Our target is an in-plane stress of -11.501 GPa for TaNb2N3 (P-6m2), within 2.000 GPa. We vary the biaxial strain in the (0001) plane and calculate each setting with PBEsol in VASP 6.6.1. We restrict the search to -3, -1.5, +1.5 and +3 %, since the setup allows runs at these settings only.

Our first run uses -3 % and returns -26.548 GPa. The last run leaves the value too low. It is known that more stretching needs more tensile stress. Accordingly, the next run takes -1.5 %, giving -12.530 GPa. That meets the tolerance, and the search for -11.501 GPa ends here.